Finding a crystal with a chosen electron affinity among films with (001) faces

Which of these 11 films with (001) faces has an electron affinity of 3.27 eV, within 0.10 eV? I calculate the electron affinity one candidate at a time, with HSE06 in VASP. All structures had been relaxed with PBEsol first. The band gap of every candidate is already known from earlier calculations. I list them here.

```
candidate      crystal structure                    film  band gap (eV)
Rb2CaH4(001)                   –  15 Å, H at the surface           4.04
Ag2Te(001)                P2_1/c                   3.8 Å           0.48
InI(001)                    Cmcm                   7.0 Å           2.34
KCl(001)               rock salt                   6.2 Å           6.15
PbTe(001)              rock salt                  19.3 Å           1.40
PtP2(001)                   Pa-3                   5.7 Å           1.03
SnPbF4(001)                    –  8 Å, Sn at the surface           4.95
HfTiTeO3(001)                  –  7 Å, Te at the surface           1.10
PbSe(001)              rock salt                  12.3 Å           1.35
CO2(001)                P4_12_12                   4.2 Å           7.47
NaAsF6(001)                Fm-3m                  12.1 Å           7.54
```

Previous results for films with (001) faces link band gap and electron affinity. Those with a larger band gap mostly have a smaller electron affinity, and I choose on that basis.

First candidate: PbTe(001). Result: 3.48 eV.

Too high. Moving to a larger band gap, the next choice is InI(001) (2.34 eV), which yields 3.23 eV.

So this is the one, and I stop here.